The question is which share of Se replaced by S brings the mean nearest-neighbour distance of InSe (rock salt) to 2.880 Å, within 0.006 Å. Runs with PBEsol in the unnamed plane-wave code are used to find it. The search is restricted to 0, 25, 50, 75 and 100 %, since runs are possible at these settings alone.

At 0 %, the result is 2.908 Å. The first run was made at an extreme setting. Its result was too high. This left only the settings on one side as candidates. The next choice was 25 %, which gave 2.881 Å. With this result, the target of 2.880 Å is met within the tolerance. The search is complete.